The question is at which strain along [001] under uniaxial stress the uniaxial stress of Ti4PtSi3 (Pm) reaches 2.3 GPa, within 0.2 GPa. We answer it with SevenNet-l3i5 calculations in SevenNet. We can only run the calculation at a fixed set of settings, namely -3, -1.5, +1.5 and +3 %.

The first run, at −1.5 %, gives −1.1 GPa. The value so far is too low. We know that more stretching needs more tensile stress, so the next setting should lie on the side that corrects this. That points to +3 %, which gives 2.4 GPa.

This is close enough to the target of 2.3 GPa, and we can stop. For exactly 2.3 GPa, interpolation between the runs gives a setting of about +2.87 %.